Picking, from crystals that contain germanium, a crystal with a chosen effective electron mass

Among 9 crystals that contain germanium, we search for one with an effective electron mass of 0.22 mₑ within 0.01 mₑ, calculating each candidate separately with LDA (VWN) in FLEUR MaX-R8.1. These values were computed on structures relaxed beforehand with rVV10. Here are the candidates together with their band gap, taken from earlier calculations.

<table>
<tr><th>candidate</th><th>structure</th><th>band gap (eV)</th></tr>
<tr><td>Sc2Ge2Se2S3</td><td>P3m1</td><td>0.872</td></tr>
<tr><td>InGeSb3S7</td><td>P3m1</td><td>0.481</td></tr>
<tr><td>GeBiSb3S7</td><td>P3m1</td><td>0.360</td></tr>
<tr><td>Sc2GeTe4</td><td>R-3m</td><td>0.676</td></tr>
<tr><td>Sc2Ge2SeS4</td><td>P3m1</td><td>0.868</td></tr>
<tr><td>Sc2Ge2Se3S2</td><td>P-3m1</td><td>0.773</td></tr>
<tr><td>Sc2Ge2S5</td><td>P-3m1</td><td>0.950</td></tr>
<tr><td>Sc2Ge2Se5</td><td>P-3m1</td><td>0.758</td></tr>
<tr><td>GeSnS2</td><td>Pmn2_1</td><td>0.813</td></tr>
</table>

Among crystals that contain germanium, earlier results show that the effective electron mass is mostly larger where the band gap is larger. This rule guides the search.

1. The first candidate is Sc2GeTe4, whose effective electron mass comes out as 1.15 mₑ.
2. To bring the value down, GeBiSb3S7 is calculated (band gap 0.360 eV, smaller): 0.20 mₑ.
3. As the value falls short of the target, the next candidate should have a larger band gap. This is InGeSb3S7, at 0.481 eV, which gives 0.22 mₑ.

Here we have found the crystal in question, and no further run is needed.